At which share of Ti replaced by Zr does the lattice parameter c of TiMo2 (Fmmm) reach 13.270 Å, within 0.007 Å? We answer this with PBEsol calculations in VASP. The choice of settings is limited to 0, 8.33, 12.5 and 25 %.

Starting at 0 % gives 13.120 Å. The first result, taken at an end of the range, was too low. This leaves only one direction open. Running with 8.33 % gives 13.157 Å.

Still on the same side of the target, we go on to 12.5 %. This gives 13.183 Å. A straight line through the last two points hits the target at about 26.5 %. At 25 %, the closest available, we obtain 13.267 Å. This meets the target of 13.270 Å within the tolerance, and the search stops.